Calculations with PBE+D3(BJ) in VASP are used, one candidate at a time, to find which of 12 crystals of space group P-1 reaches a mean nearest-neighbour distance of 2.1919 Å, allowing 0.0500 Å.

The mean atomic mass of every candidate is already known and is listed below.

| candidate | mean atomic mass (u) |
|---|---|
| AgSbCl4 | 61.9 |
| CaZn2CdBr8 | 76.9 |
| GeSnSe4 | 84.5 |
| CuSe2C2N2 | 39.1 |
| Cd3Br2Cl4 | 71.0 |
| Zr3Se2S4 | 62.2 |
| Pt2Se3S | 109.9 |
| Sb4Te5S | 115.7 |
| MgZnBr3Cl | 60.8 |
| SbI3F8 | 54.5 |
| KBH8O7 | 10.0 |
| ZrHfCl8 | 55.3 |

Within crystals of space group P-1, previous results suggest that a higher mean atomic mass usually comes with a larger mean nearest-neighbour distance, so the mean atomic mass serves as a guide.

1. Starting with CaZn2CdBr8, the calculation gives 2.6817 Å.
2. To bring the result down, a crystal with a lower mean atomic mass is needed, and SbI3F8, with a mean atomic mass of 54.5 u, gives 2.0102 Å.
3. The last two results, taken on a straight line, point to a mean atomic mass of about 60.6 u, so MgZnBr3Cl is chosen, whose mean atomic mass of 60.8 u is closest among those left. It gives 2.5753 Å.
4. The value is too high, which points to a lower mean atomic mass. The next choice, ZrHfCl8 at 55.3 u, yields 2.3855 Å.

After four runs, the closest result remains that of SbI3F8, at 2.0102 Å. The search rule and the values obtained so far indicate that the wanted crystal has a mean atomic mass between 54.5 u and 55.3 u, and as no untried candidate lies in that range, the search ends without a match.